For NaYAsBr (R3m), the biaxial strain in the (0001) plane is sought at which the density equals 4.356 g/cm³ to within 0.010 g/cm³. The runs use LDA in the unnamed plane-wave code. Calculations can be done at -2, -1, 0, +1 and +2 % and at no other setting.

A first calculation at 0 % yields 4.378 g/cm³.

It is known that stretching a crystal usually lowers its density. With the current value too high, the search continues at +1 %, which yields 4.328 g/cm³.

Both 0 % and +1 % miss 4.356 g/cm³, although the target lies between their results and no setting exists between them. The best available choice is 0 %, which gives 4.378 g/cm³. A linear estimate puts the crossing near +0.4 %.